Selection of a crystal from crystals that contain iron by its mean nearest-neighbour distance

Among 11 crystals that contain iron, one with a mean nearest-neighbour distance of 2.05 Å (within 0.02 Å) is sought. Candidates are calculated one after the other with PBEsol in VASP. The known values of mean atomic mass for all candidates are given in the following table.

| candidate | mean atomic mass (u) |
|---|---|
| Fe3Pd (Immm) | 68.49 |
| LaFe2BiO6 (R-3) | 55.56 |
| FeRuSi4 (P4/mmm) | 44.88 |
| AlFe2Sn (Heusler) | 64.35 |
| Fe9AuSn2 (Cmmm) | 78.08 |
| TaMnFe4 (P-6m2) | 76.54 |
| Ca2VFeO6 (P4/mmm) | 28.29 |
| Fe2CoCu (Cmcm) | 58.54 |
| Fe5Ni4 (I4/mmm) | 57.11 |
| FeCoNi2Pt4 (Pmmm) | 126.56 |
| AlFe2Co4Si (P4/nmm) | 50.31 |

Previous results on crystals that contain iron were used as a guide. For these, a higher mean atomic mass has mostly been accompanied by a larger mean nearest-neighbour distance. The first candidate is Fe3Pd, for which a mean nearest-neighbour distance of 2.46 Å is obtained. This is too high, so a crystal with a lower mean atomic mass is taken next: Ca2VFeO6, with a mean atomic mass of 28.29 u. It gives 2.00 Å. To bring the result up, FeRuSi4 was tried, having a higher mean atomic mass of 44.88 u. It gives 2.35 Å. The search is concluded without a match. Based on the results so far and the selection rule used, the sought crystal should have a mean atomic mass between 28.29 u and 44.88 u, but none of the untried candidates falls in that range. The closest result, 2.00 Å, was obtained for Ca2VFeO6.